In this example we search 11 crystals of space group R-3m for one with a maximum zone-centre phonon frequency without LO shift of 804 cm⁻¹, within 20 cm⁻¹. Each candidate's maximum zone-centre phonon frequency without LO shift is calculated in turn with PBEsol in the unnamed code.

Earlier calculations provide the following values of the mean nearest-neighbour distance for the candidates.

```
candidate  mean nearest-neighbour distance (Å)
TiNiSi4                                  2.352
Al4InN5                                  2.067
HfNiSi4                                  2.367
ZrNiSi4                                  2.372
Ta2Re3                                   2.717
Zr3NbC2N2                                2.265
InCu2N                                   2.239
Ge5SnN8                                  1.945
Al2PN                                    2.219
ScHfN2                                   2.235
SnN3                                     1.673
```

Among crystals of space group R-3m, a larger mean nearest-neighbour distance has mostly gone with a lower maximum zone-centre phonon frequency without LO shift in earlier results, and this helps us decide what to try next. Our first calculation is for Zr3NbC2N2, and it gives 643 cm⁻¹. We are below the target, so we go to Al2PN, whose mean nearest-neighbour distance is smaller at 2.219 Å. This gives 488 cm⁻¹. Against the rule of thumb, Al2PN takes us further from the target. This shows that mean nearest-neighbour distance is not the only thing that matters, but we continue. We are below the target, so we go to SnN3, whose mean nearest-neighbour distance is smaller at 1.673 Å. This gives 996 cm⁻¹. Fitting a straight line to the last two results, we expect the target near a mean nearest-neighbour distance of 1.879 Å. We try Ge5SnN8, the nearest remaining candidate at 1.945 Å, and get 801 cm⁻¹. That is close enough to the target of 804 cm⁻¹, so the search ends with this crystal.